We sought to identify which of 14 crystals of space group P3m1 that contain tellurium has a transverse speed of sound of 1.52 km/s, to within 0.03 km/s, by calculating the transverse speed of sound of one candidate at a time with PET-OMat-S in UPET.

Values of volume per atom for each candidate, taken from earlier calculations, are listed below.

| candidate | volume per atom (Å³) |
|---|---|
| MgZn2Hg3Te6 | 34.066 |
| ZnCd7Te8 | 35.501 |
| Zn2TeSe | 26.600 |
| MnNiTeSe | 18.787 |
| Mg3Cd3TeS5 | 26.086 |
| Hg3TeS2 | 30.173 |
| ZnCd5Te4Se2 | 33.003 |
| Cd3Hg3Te5Se | 35.553 |
| ZnCdTe2 | 32.886 |
| Mg6TeSe4S | 27.444 |
| MgCdHgTe3 | 35.902 |
| MgCd2Te3 | 35.728 |
| Mn2TeSe | 28.960 |
| MgCdTe2 | 35.418 |

Earlier data for crystals of space group P3m1 that contain tellurium suggest that the volume per atom and the transverse speed of sound vary in opposite directions: where the volume per atom is larger, the transverse speed of sound is mostly lower. The choice of candidates followed this pattern.

The first candidate, MgCd2Te3, gave a transverse speed of sound of 1.59 km/s. The result lies above the target. The next candidate, MgCdHgTe3, has a larger volume per atom (35.902 Å³) and gave 1.51 km/s. This crystal thus satisfies the target of 1.52 km/s and concludes the search.